We look for a crystal with a minimum direct gap of 0.176 eV, give or take 0.030 eV, among 12 crystals that contain selenium. The minimum direct gap is computed for one candidate after another, with rev-vdW-DF2 in CP2K. For each candidate, the volume per atom from earlier calculations is as follows.

| candidate | volume per atom (Å³) |
|---|---|
| CdSe4S (Pmn2_1) | 32.0 |
| Al2SeS (P-6m2) | 23.5 |
| Sn4Se7S (Pm) | 26.5 |
| K3BaSe2Cl (P4/mmm) | 39.6 |
| Ca2Bi2Se5 (P-3m1) | 28.3 |
| Zn3Cd2SeS4 (R3m) | 23.0 |
| Sc2Ge2Se5 (P-3m1) | 23.8 |
| ScTlSe2 (R-3m) | 26.1 |
| Pb4Te2SeS (Pm) | 32.8 |
| PtSn2Se2S4 (P-3m1) | 22.5 |
| Pb2TeSe (P4/mmm) | 33.3 |
| PbBi2Se4 (R-3m) | 29.9 |

Past results for crystals that contain selenium point the way: a larger volume per atom has mostly come with a smaller minimum direct gap, and the choice follows from that.

The search begins with Zn3Cd2SeS4. Its minimum direct gap is 0.943 eV. The value lies above the target, and PbBi2Se4, whose volume per atom of 29.9 Å³ is larger, is tried next. The result is 0.306 eV. From a straight line through the last two results, the target lies at a volume per atom of about 31.3 Å³. The best match left is CdSe4S, with 32.0 Å³, and it gives 0.446 eV. The step to CdSe4S went against expectations and away from the target. The volume per atom alone does not decide the outcome, and we continue from here. Being too high, this points towards a larger volume per atom. The candidate Pb2TeSe, with a volume per atom of 33.3 Å³, gives 0.156 eV. With that, the crystal we were after is found, after four runs.